Workflow record: mean nearest-neighbour distance of Cd5Sn (R32) controlled by biaxial strain in the (0001) plane

For Cd5Sn (R32), the biaxial strain in the (0001) plane was sought at which the mean nearest-neighbour distance equalled 3.0879 Å to within 0.0040 Å. The runs used PBEsol in Quantum ESPRESSO 7.5. Runs were possible only at the following settings: -1, 0, +1 and +2 %.

A first calculation was made at +1 %. The result was 3.0625 Å.

The current value was too low, and stretching a crystal usually moves its atoms apart. Accordingly, +2 % was chosen as the next setting. Its run gave 3.0877 Å.

This was within the tolerance of the target, and the search ended after two runs.